**Searching crystals that contain strontium for a chosen maximum zone-centre phonon frequency without LO shift**

Among 10 crystals that contain strontium, we looked for one with a maximum zone-centre phonon frequency without LO shift of 414.6 cm⁻¹, allowing 20.0 cm⁻¹, and evaluated the candidates one by one with SevenNet-l3i5 in SevenNet. Earlier calculations provide the volume per atom for the candidates, as summarised in the table.

\begin{tabular}{lr}
\hline
candidate & volume per atom (Å³) \\
\hline
Sr3Ga (Fm-3m) & 37.45 \\
SrCd2As2 (P-3m1) & 26.61 \\
SrCeNiO4 (I4mm) & 13.30 \\
SrCaRu2O6 (Imm2) & 12.23 \\
SrCd2Sb2 (P-3m1) & 31.57 \\
SrAuBi (P6\_3/mmc) & 31.09 \\
SrLiGaP2 (I-4m2) & 20.17 \\
SrCaTa2O6 (Imm2) & 12.98 \\
Sr2ZrTiO6 (Pmna) & 13.38 \\
BaSr2Ru3O9 (Cmmm) & 12.91 \\
\hline
\end{tabular}

In earlier results for crystals that contain strontium, the maximum zone-centre phonon frequency without LO shift was mostly lower where the volume per atom was larger. The search uses this as a guide.

We started with SrCaRu2O6, which gives 560.0 cm⁻¹. This is too high, so we turned to a crystal with a larger volume per atom: SrLiGaP2, whose volume per atom is 20.17 Å³, gives 410.0 cm⁻¹. With this the target of 414.6 cm⁻¹ is met within the tolerance, and this crystal is the answer.